We look for the biaxial strain in the (001) plane at which the volume per atom of Mo4Te3SeS4 (Pm) reaches 21.30 Å³ within 0.02 Å³, and answer this with r2SCAN+D3(BJ) calculations in VASP 6.6.1. The available settings are -0.5, 0, +0.5 and +1 %, and no others.

Our first run uses 0 % and returns 21.45 Å³.

So far the result is too high, and stretching a crystal usually gives it more volume. The search therefore continues with -0.5 % and obtains 21.29 Å³. This is close enough to the target of 21.30 Å³, which ends the search after two runs.